Objective: find the thickness of a hydrogen-capped film with (001) faces at which the band gap of Si (diamond) reaches 0.972 eV within 0.050 eV. Each run is a PBE calculation in CP2K. The crystal structures were relaxed beforehand with PBEsol. Runs are available only at the following settings: 5.4, 10.9, 16.3 and 21.7 Å.

At 10.9 Å, the calculated value is 1.247 eV. Result too high. To establish the direction, the next run is at 21.7 Å: 0.853 eV. A setting between 10.9 Å and 21.7 Å is required, so the next run is at 16.3 Å. The value obtained is 0.970 eV. The search is terminated: the tolerance is satisfied after three runs.

Runs, in chronological order:

```json
[
  {"thickness (Å)": 10.9, "band gap (eV)": 1.247},
  {"thickness (Å)": 21.7, "band gap (eV)": 0.853},
  {"thickness (Å)": 16.3, "band gap (eV)": 0.970}
]
```